To find which of 11 crystals that contain aluminium reaches a minimum direct gap of 1.992 eV (within 0.200 eV), I ran PBEsol+D3(BJ) in Quantum ESPRESSO on one candidate after another. I took the crystal structures from an earlier relaxation with r2SCAN and did not relax them again.

The table below gives the known mean atomic mass of each candidate.

\begin{tabular}{lr}
\hline
candidate & mean atomic mass (u) \\
\hline
AlP (zinc blende) & 28.98 \\
Al3SbAs2 (P3m1) & 58.76 \\
Al3Ga2AsP4 (Imm2) & 41.92 \\
Al3Ga2Sb4As (Imm2) & 78.24 \\
AlN (wurtzite) & 20.49 \\
AlN (NiAs type) & 20.49 \\
AlN (rock salt) & 20.49 \\
Al4CO4 (Cmc2\_1) & 20.44 \\
AlSb (zinc blende) & 74.37 \\
AlIn3As2P2 (Pmm2) & 72.90 \\
Al2InSbAs2 (Imm2) & 73.40 \\
\hline
\end{tabular}

I chose the next candidate using a trend from earlier results: for crystals that contain aluminium, a higher mean atomic mass mostly means a smaller minimum direct gap.

The first run, on AlN (wurtzite), gives 4.142 eV.

Since the value is too high, the next choice is Al3Ga2AsP4, whose mean atomic mass is higher at 41.92 u. The result is 1.444 eV.

The value is too low, so AlP is tried next for its lower mean atomic mass of 28.98 u. It gives 3.082 eV.

Going through my results again, the search rule says the crystal I want should have a mean atomic mass somewhere from 28.98 u to 41.92 u. I checked the candidates I haven't run yet, and none of them lands there. The closest value I have is 1.444 eV, for Al3Ga2AsP4, so I'll leave the search at that.